Screening crystals with the fluorite structure for a chosen value of band gap

The question is which of 8 crystals with the fluorite structure reaches a band gap of 6.7 eV within 0.3 eV. Each candidate gets its own GLLB-SC calculation in GPAW. Before these calculations I relaxed the structures with r2SCAN.

Each candidate is listed with its mean atomic mass, known beforehand.

```
candidate  mean atomic mass (u)
HfO2                       70.2
SrI2                      113.8
HgF2                       79.5
CdF2                       50.1
ZrO2                       41.1
CaF2                       26.0
SrF2                       41.9
BaCl2                      69.4
```

The choice is guided by earlier results for crystals with the fluorite structure, where a higher mean atomic mass has mostly come with a smaller band gap.

Starting with CaF2, I obtain a band gap of 13.0 eV.

To bring the value down I go to a higher mean atomic mass: HfO2 at 70.2 u gives 6.6 eV.

So this is the one, found after two runs.